# Picking a crystal by its maximum zone-centre phonon frequency without LO shift from crystals that contain strontium

Among 12 crystals that contain strontium, we want one whose maximum zone-centre phonon frequency without LO shift comes to 721 cm⁻¹, within 8 cm⁻¹. The calculations use MACE-MPA-0 in MACE 0.3.16, one candidate at a time. Before we start, it helps to look at the bulk modulus of each candidate. These values come from earlier calculations:

\begin{tabular}{lrr}
\hline
candidate & structure & bulk modulus (GPa) \\
\hline
BaSrHf2O6 & Fm-3m & 162 \\
Sr3ZnO & Pm-3m & 31 \\
Ba2SrPb3O9 & Pm & 91 \\
SrTi3O6 & P4/mmm & 178 \\
KSrNbSbO6 & F-43m & 98 \\
Sr2RuSnO6 & C2/m & 141 \\
SrEuTi2O6 & P4/mmm & 177 \\
Ba2SrRuO6 & R-3 & 96 \\
Sr2ZrHfO6 & Pmm2 & 142 \\
Sr2NbRuO6 & C2/m & 153 \\
BaSrTi2O6 & Fm-3m & 174 \\
Sr2TiGeO6 & Fm-3m & 168 \\
\hline
\end{tabular}

Earlier results for crystals that contain strontium show that those with a higher bulk modulus mostly have a higher maximum zone-centre phonon frequency without LO shift. We use this to guide our choice.

The first candidate is Sr3ZnO, which gives 188 cm⁻¹.

Too low. So we look for a higher bulk modulus and choose SrTi3O6, at 178 GPa. Its result is 722 cm⁻¹.

This crystal matches the target of 721 cm⁻¹, so we are done after two runs.